A screen of crystals of space group P6_3/mmc by net spin moment per atom

Which of 10 crystals of space group P6_3/mmc has a net spin moment per atom of 0.223 μB, within 0.050 μB? The net spin moment per atom is calculated for one candidate at a time, with PBEsol in VASP. The table lists the volume per atom of each candidate, taken from earlier calculations.

| candidate | volume per atom (Å³) |
|---|---|
| NdCdAu | 22.5 |
| Ba2Mn2As2O | 23.4 |
| BaVS3 | 20.9 |
| Ba2Mn2Sb2O | 26.2 |
| Ti3CrC2 | 11.8 |
| Zr2VN | 15.5 |
| NiAgO2 | 11.1 |
| CrP | 15.0 |
| RbCuCl3 | 23.7 |
| Ba2Mn2Bi2O | 27.8 |

For crystals of space group P6_3/mmc, earlier results suggest that the volume per atom and the net spin moment per atom tend to rise together. Candidates with a larger volume per atom are therefore expected to have a larger net spin moment per atom.

Calculating Zr2VN first gives a net spin moment per atom of 0.315 μB. Since the value is too high, we turn to CrP, with a smaller volume per atom of 15.0 Å³. The result is 0.566 μB. For CrP, the result moved away from the target. This shows that the volume per atom is not the whole story. The search goes on from here. Since the value is too high, we turn to NiAgO2, with a smaller volume per atom of 11.1 Å³. The result is 0.196 μB. That matches the target of 0.223 μB, so this is the crystal that was sought.